This part of the work searches over pressure for AuCl3 (P2_1/c) until its lattice parameter a matches 6.101 Å to within 0.020 Å, using MACE-MPA-0+D3(BJ) calculations in MACE 0.3.16. Only 0, 2, 4 and 8 GPa are open to us as settings for the runs.

The first run, at 0 GPa, gives 6.355 Å. Our current value is too high, and pressure usually shortens the lattice parameters. That tells us which side to search, so the next setting was 4 GPa, giving 6.009 Å. Drawing a straight line through the last two results puts the target near 2.9 GPa. We ran the closest available setting, 2 GPa, and got 6.112 Å. This meets the target of 6.101 Å within the tolerance, and the search is finished.

Here are all the runs so far, in the order they were made.

```
pressure (GPa)  a (Å)
0               6.355
4               6.009
2               6.112
```